Using PET-OMAD-S in UPET 0.3.1, we searched for the share of Hf replaced by Ti at which the volume per atom of Hf (fcc) equalled 19.866 Å³ within 0.200 Å³. Only 0, 25, 50, 75 and 100 % were open to calculation, so the answer had to be chosen from among these values.

A first run was made at 100 %. It gave 16.666 Å³.

With the first run at the end of the available range and its result too low, every remaining candidate lay on one side. We took 50 % next and obtained 19.135 Å³.

The linear estimate from the last two runs was about 35 %. The closest setting available was 25 %, and it gave 20.343 Å³.

The search stopped at the neighbouring settings 25 % and 50 %. Their results enclosed the target of 19.866 Å³, yet neither came within the tolerance. Of the two, 25 % came closer, giving 20.343 Å³. Interpolating in a straight line gave an estimate of about 35 %.